**Mean nearest-neighbour distance of CoSi2 (fluorite) as a function of biaxial strain in the (001) plane**

Which biaxial strain in the (001) plane brings the mean nearest-neighbour distance of CoSi2 (fluorite) to 2.3001 Å, within 0.0006 Å? PBEsol calculations in VASP are made at several settings to find out. Runs are available only at -1, -0.5, 0, +0.5 and +1 %.

A first calculation at +1 % yields 2.3072 Å. So far the value was too high. The next setting, +0.5 %, lies on the side indicated by the fact that stretching a crystal usually moves its atoms apart. Its result was 2.3037 Å. By a straight line through the two latest values, the target lies at about -0.01 %. At 0 %, the nearest setting, the result is 2.3004 Å. The value is close enough to the target, so no further run is needed. The search took three runs.